## Selecting from films that contain titanium by their densities of states near the Fermi level

The task is to find, among 15 films that contain titanium, one whose density of states near the Fermi level is 0.73 states/eV per atom within 0.02 states/eV per atom. Candidates are calculated one by one with PBEsol, using the unnamed plane-wave code.

Each candidate has a mean nearest-neighbour distance known from earlier calculations. These values appear in the following table.

```
candidate        crystal structure                     film  mean nearest-neighbour distance (Å)
ZrHfTi2N2(100)                Cmmm                    7.0 Å                                2.099
ZrTiSi4(110)                  F222                    8.5 Å                                2.535
TiTaNb2C4(110)                P4mm                    6.6 Å                                2.124
TiNi2Si3(001)                    –   8 Å, Ti at the surface                                2.281
Hf4TiN5(110)                I4/mmm                    6.7 Å                                2.147
ZrTi2N3(10-10)               P-3m1                   10.6 Å                                2.040
ZrTiNbN3(010)                 Imm2                    6.6 Å                                2.108
Ti2Nb2SeO7(100)                  –  13 Å, Se at the surface                                1.993
TiAlRu2(110)               Heusler                    8.5 Å                                2.532
HfTi2N3(10-10)               P-3m1                    5.3 Å                                1.945
ZrTi5N6(100)                  C2/m                   19.2 Å                                2.082
TiMo(100)                     Cmmm                    7.8 Å                                2.567
TiWSi2Ge2(110)                F222                    4.1 Å                                2.469
ZrTiSi2(100)                Pmn2_1                    3.7 Å                                2.504
TiTaSi4(110)                     –   8 Å, Si at the surface                                2.508
```

Previous results for films that contain titanium indicate that a larger mean nearest-neighbour distance mostly comes with a higher density of states near the Fermi level. Candidates are chosen with this in mind.

A first calculation, for ZrTiNbN3(010), yields a density of states near the Fermi level of 0.41 states/eV per atom.

With the last value too low, TiWSi2Ge2(110) is taken next, as its mean nearest-neighbour distance (2.469 Å) is larger. The calculation yields 0.56 states/eV per atom.

This is too low, so a crystal with a larger mean nearest-neighbour distance comes next: TiMo(100), with 2.567 Å. It gives 1.22 states/eV per atom.

The linear estimate from the last two results is a mean nearest-neighbour distance of about 2.494 Å. Closest to this among those left is ZrTiSi2(100) at 2.504 Å, giving 0.73 states/eV per atom.

The crystal sought is therefore this one, found within the tolerance of the target after four runs.